At which strain along [100] under uniaxial stress does the volume per atom of AlInP2 (P-4m2) reach 22.63 Å³, within 0.02 Å³? Answered by PBEsol calculations in VASP 6.6.1. Choice of setting is restricted to -3.6, -2.4, -1.2 and 0 %.

Start at −2.4 %, giving 22.50 Å³.

Value too low. Because stretching a crystal usually gives it more volume, the search moves to −1.2 %. Result: 22.63 Å³. This lies within tolerance. No further runs are needed.